## Screening crystals that contain zinc by band gap

We searched 11 crystals that contain zinc for a band gap of 2.61 eV within 0.07 eV, running HSE06@PBE in GPAW 26.7.0 on one candidate at a time. Before these calculations, the crystal structures were relaxed with PBEsol. The known mean atomic mass of all candidates is given below.

| candidate | mean atomic mass (u) |
|---|---|
| ZnSe (P4_2/mnm) | 72.2 |
| Mg2ZnTe3 (I-4m2) | 82.8 |
| ZnAg6Cl8 (Fm-3m) | 66.4 |
| MgZnCd2O4 (Cm) | 47.3 |
| Zn2HgS3 (P3m1) | 71.3 |
| Zn4SiSnO8 (C2/m) | 38.3 |
| MgZnCd2S4 (Pm) | 55.3 |
| Zn3Cd4Te6Se (Cm) | 106.5 |
| K6ZnCdH10 (I-42m) | 23.5 |
| Zn4Be2Se3S3 (Cm) | 51.1 |
| ZnHgSeS (R3m) | 94.3 |

For crystals that contain zinc, a higher mean atomic mass had mostly come with a smaller band gap in earlier results, so the search followed that trend. The band gap of ZnSe, the first candidate, was 2.48 eV. This was too low, so the next candidate had a lower mean atomic mass: Zn2HgS3, at 71.3 u. It gave 1.73 eV. The step to Zn2HgS3 led away from the target, against expectation, so the mean atomic mass did not tell the whole story. The search continued. To bring the value up, we picked Zn4Be2Se3S3, with a lower mean atomic mass of 51.1 u, and obtained 3.33 eV. Following a straight line through the last two points to a mean atomic mass of about 60.2 u, we chose MgZnCd2S4 (55.3 u). The result was 2.75 eV. Since the result was too high, we chose ZnAg6Cl8, with a higher mean atomic mass of 66.4 u. It gave 2.62 eV. It met the target of 2.61 eV, so no further crystals were examined.